We look among 11 films with (11-20) faces for one with a surface energy of 0.558 J/m², within 0.090 J/m². The candidates are calculated one after the other with PBEsol, using the unnamed plane-wave code. The table below lists the mean nearest-neighbour distance of each candidate, taken from earlier calculations.

| candidate | crystal structure | film | mean nearest-neighbour distance (Å) |
|---|---|---|---|
| SrBi2O6(11-20) | P-31m | 11.1 Å | 2.12 |
| Pb5Te2Se2S(11-20) | R3m | 8.8 Å | 2.86 |
| ZrNbN2(11-20) | P-6m2 | 4.6 Å | 2.04 |
| MoSiC2(11-20) | P3m1 | 9.3 Å | 1.89 |
| Ag2Pd7(11-20) | P-31m | 9.6 Å | 2.69 |
| Al5SbAs3P(11-20) | R3m | 8.1 Å | 2.43 |
| CsCd4As3(11-20) | R-3m | 11.2 Å | 2.77 |
| ZnInAsTe(11-20) | R3m | 8.6 Å | 2.51 |
| LiCuBrCl(11-20) | P3m1 | 11.6 Å | 2.31 |
| MoGeC2(11-20) | P3m1 | 4.8 Å | 1.96 |
| Ti2CS(11-20) | P6_3/mmc | 7.9 Å | 2.15 |

Since earlier results for films with (11-20) faces show the surface energy mostly to be lower when the mean nearest-neighbour distance is larger, the candidates are chosen with this in mind.

1. For the first candidate, CsCd4As3(11-20), the surface energy comes out at 0.389 J/m².
2. The result is below the target. We therefore move to a smaller mean nearest-neighbour distance and take ZnInAsTe(11-20) (2.51 Å), which gives 0.439 J/m².
3. Assuming a straight line through the last two results gives an estimated mean nearest-neighbour distance of 1.89 Å. Of the candidates still open, MoSiC2(11-20), with 1.89 Å, is closest. It gives 2.167 J/m².
4. From the last two results, a straight line suggests a mean nearest-neighbour distance of about 2.47 Å. The remaining candidate closest to this is Al5SbAs3P(11-20) (2.43 Å), giving 0.720 J/m².

At this point the search stops. To fit, a crystal would need a mean nearest-neighbour distance somewhere between 2.43 Å and 2.51 Å, as the rule behind the search and the values obtained so far suggest. None of the untried candidates has a mean nearest-neighbour distance in that interval. The nearest value was 0.439 J/m², for ZnInAsTe(11-20).